Which biaxial strain in the (001) plane brings the band gap of KTaO3 (cubic perovskite) to 2.10 eV, within 0.01 eV? Calculations with WC, done in FLEUR MaX-R8.1, settle this. The crystal structures were relaxed beforehand with PBEsol, a different method. The choice of setting is limited to -0.75, 0, +0.75 and +1.5 %.

First run at 0 %. Result: 2.14 eV. This is too high. The direction is not yet known, so a second run is made at +1.5 %. It gives 2.05 eV.

Drawing a straight line through the last two results points to about +0.67 %. The next run is at +0.75 %, the nearest possible. It gives 2.10 eV. The target 2.10 eV is met within the tolerance. The search ends here.

All runs described above are given below, in order.

| strain (%) | band gap (eV) |
|---|---|
| 0 | 2.14 |
| 1.5 | 2.05 |
| 0.75 | 2.10 |